The density of PbS (rock salt) as a function of pressure

We determine the pressure at which the density of PbS (rock salt) reaches 8.060 g/cm³, within 0.030 g/cm³, using PBEsol calculations in CP2K. Calculations are available only at 0, 1.5, 3 and 4.5 GPa.

Starting at 0 GPa, we obtain 7.515 g/cm³.

It is known that pressure raises the density. As the result was too low, the search moved to 1.5 GPa and obtained 7.702 g/cm³.

The linear estimate from the last two runs places the target near 4.4 GPa. We run at 4.5 GPa, the closest available setting, and obtain 8.047 g/cm³.

With this, the search for 8.060 g/cm³ is complete after three runs.